### Determination of the biaxial strain in the (001) plane required for a target band gap in ZnCd3Se3S (Pm)

The aim was to identify the biaxial strain in the (001) plane at which ZnCd3Se3S (Pm) has a band gap of 0.68 eV, within 0.01 eV. To this end, revPBE calculations were carried out with Quantum ESPRESSO 7.5. The atomic positions and cell parameters had been optimized with PBE before these calculations were performed. No runs are possible at settings other than 0, +0.8, +1.6 and +2.4 %.

A first run at 0 % gave 0.75 eV. The first run sat at the edge of the available settings and exceeded the target. The search therefore moved inward to +0.8 %, where the result was 0.70 eV.

A further step in the same direction was taken to +2.4 %, because the previous one had fallen short. This gave 0.58 eV. With the target between the values obtained at +0.8 % and +2.4 %, the setting +1.6 % was tried next, giving 0.64 eV. No setting was found that meets the tolerance. The results for +0.8 % and +1.6 %, two neighbouring settings, lie on either side of 0.68 eV. With 0.70 eV, +0.8 % comes closest. Interpolating linearly between the two results gives an estimate of about +1.07 %.